The task is to pick, from 11 crystals of four elements, one with a volume per atom of 16.16 Å³, allowing 0.40 Å³ either way. The volume per atom of each candidate is calculated with PET-OMat-S in UPET 0.3.1, one at a time.

The table below gives the known mean atomic mass of each candidate.

| candidate | mean atomic mass (u) |
|---|---|
| In3Ni2Au3Pd4 (P3m1) | 123 |
| Zn2Ni2SbAs (P4mm) | 74 |
| Al2Ga2PdGe (R3m) | 62 |
| Al2W3MoN6 (Cm) | 65 |
| Mn2NiCuSb2 (R3m) | 79 |
| Al2B2PN3 (P3m1) | 19 |
| LaScAl2O6 (Imm2) | 33 |
| ZrHfSi3Ge (C2) | 71 |
| ScSnSbTe4 (F222) | 114 |
| Hf2NbGeO8 (Pmm2) | 54 |
| Au2Pd10SeS (I4/mmm) | 112 |

Earlier results for crystals of four elements show that those with a higher mean atomic mass mostly have a larger volume per atom. We used this to guide our choice of candidates. Our first choice is Al2W3MoN6, with a calculated volume per atom of 9.87 Å³. That is too low. The next candidate should have a higher mean atomic mass, so we choose Au2Pd10SeS, with 112 u, and obtain 16.25 Å³. With 16.25 Å³, Au2Pd10SeS is a crystal that meets the target. That took two runs.